Suppose we need the density of Cs2Ni3Se4 (Fmmm) to be 4.83 g/cm³, within 0.02 g/cm³. Calculations with PBE in CP2K 2026.2 tell us which share of Ni replaced by Pd achieves this. Calculations are available only at the following settings: 0, 33.3, 66.7 and 100 %.

A first calculation at 100 % yields 5.31 g/cm³. Starting at the limit of the range, the first run gave too high a value. The remaining settings all lie on one side of it. Of these, 66.7 % comes next. Its run gives 5.14 g/cm³. From a linear estimate based on the last two runs, the target should be reached near 6 %. The closest setting we can use is 0 %, and it yields 4.84 g/cm³. Since this agrees with 4.83 g/cm³ within the tolerance, the search is complete after three runs.

It is useful to see these runs side by side, so the table below repeats each of them in the order in which it was made.

```
share replaced (%)  density (g/cm³)
100                            5.31
66.7                           5.14
0                              4.84
```